The question is which of 15 crystals with the cubic Laves structure has a maximum zone-centre phonon frequency without LO shift of 367.3 cm⁻¹, within 7.0 cm⁻¹. I calculated the maximum zone-centre phonon frequency without LO shift for one candidate at a time, with PBEsol in VASP 6.6.1.

I looked up the volume per atom for each candidate in earlier calculations. The table below lists them.

```
candidate	volume per atom (Å³)
CaPt2	18.312
CsBi2	37.313
SrPd2	19.630
MgRu2	15.582
NaAu2	19.753
NaPt2	17.409
YRh2	17.166
HfZn2	15.752
Au2Pb	20.943
LuMg2	24.248
ThFe2	15.855
LaNi2	15.775
LuNi2	14.116
NbCo2	12.176
ScNi2	13.176
```

Earlier results tell us something about crystals with the cubic Laves structure. When the volume per atom is larger, the maximum zone-centre phonon frequency without LO shift is mostly lower. I relied on that.

The search began with CaPt2. That gives 227.0 cm⁻¹. This falls short. NbCo2 has a smaller volume per atom, 12.176 Å³, so I tried it next. It gives 367.4 cm⁻¹. That matches the target of 367.3 cm⁻¹. The search ends with this crystal, after two runs.